The goal is to find the share of Sc replaced by Y at which the volume per atom for ScB2 (P6/mmm) comes to 11.8 Å³, within 0.1 Å³. I ran PBEsol calculations in Quantum ESPRESSO at several settings. For reference, the setup only allows runs at 0, 25, 50, 75 and 100 %.

The first run, at 0 %, gives 9.8 Å³. That first value was too low, and because it came from the setting at the edge of the range, there's just one direction left to try. 50 % came next and gave 10.9 Å³. A straight-line fit to the last two runs points to about 91 %. The nearest setting is 100 %, with a result of 11.8 Å³. That sits within the tolerance of the target, so no further runs are needed. Total: three runs.